GeSn3 (C2/c) and biaxial strain in the (001) plane: a step-by-step search for a wanted volume per atom

The task is to find the biaxial strain in the (001) plane at which GeSn3 (C2/c) has a volume per atom of 24.316 Å³, give or take 0.050 Å³. We use PBEsol in VASP 6.6.1 and try one setting after another. Only -3.6, -2.4, -1.2 and 0 % are available as settings for the runs, and any answer must be chosen from among them.

We begin with a first run at -2.4 %, which gives 24.208 Å³.
Because the current value is too low, we need to push it the other way. Here a basic physical fact helps: stretching a crystal usually gives it more volume. Following it, we choose 0 % and obtain 24.783 Å³.
Because the target is somewhere between the values at -2.4 % and 0 %, the next step is -1.2 %, which yields 24.475 Å³.
Here the search ends without a match. The settings -2.4 % and -1.2 % sit next to each other, and the target 24.316 Å³ falls between their results, but both miss it by more than the tolerance allows. The nearest is -2.4 %, which gives 24.208 Å³, and drawing a straight line between the two results suggests the target would be met at about -1.9 %.